Which of the crystals that contain titanium has the wanted Debye temperature

The task is to pick from 14 crystals that contain titanium one whose Debye temperature is 541 K, to within 20 K. I run PET-OMat-S calculations in UPET for one candidate after another.

I start from the volumes per atom found in earlier calculations, listed here for each candidate.

```
candidate          volume per atom (Å³)
Hf2TiMo (Heusler)                 18.98
Y3TiO6 (P-62m)                    17.26
Ti2TaWN2 (P4mm)                   12.53
TiTaV2C4 (C2/m)                    9.88
Y2TiGe2 (P4/mbm)                  21.86
Ti2NbMoSi8 (Pmm2)                 14.48
TiCrN (P3m1)                      10.94
Zr2Hf2TiN5 (Immm)                 11.51
Zr5TiN6 (Pmmm)                    11.76
Hf2Ti3C2N3 (R3m)                  10.78
Ti2NbCN2 (P3m1)                   10.29
TiNbCu2 (Pmmm)                    14.71
TiNbAl6 (C2/m)                    15.95
ZrTi3B8 (P6/mmm)                   9.04
```

In earlier results for crystals that contain titanium, the Debye temperature is mostly lower when the volume per atom is larger. This tells me which candidate to try. My first choice is Y3TiO6, which gives 361 K. To bring the value up I need a smaller volume per atom, so I calculate Ti2NbMoSi8 (14.48 Å³) and find 507 K. Too low. I move to a smaller volume per atom and choose Ti2TaWN2 (12.53 Å³), which gives 417 K. Contrary to the rule of thumb, Ti2TaWN2 brings me further from the target. I note that the volume per atom is not all that counts and carry on. Since that falls short, I pick Hf2Ti3C2N3, with the smaller volume per atom of 10.78 Å³. Its result is 653 K. Linear estimate: a volume per atom of about 11.61 Å³. Among the remaining crystals Zr2Hf2TiN5 is closest, with 11.51 Å³, and I find 552 K. That matches the target of 541 K within the tolerance, so I stop here.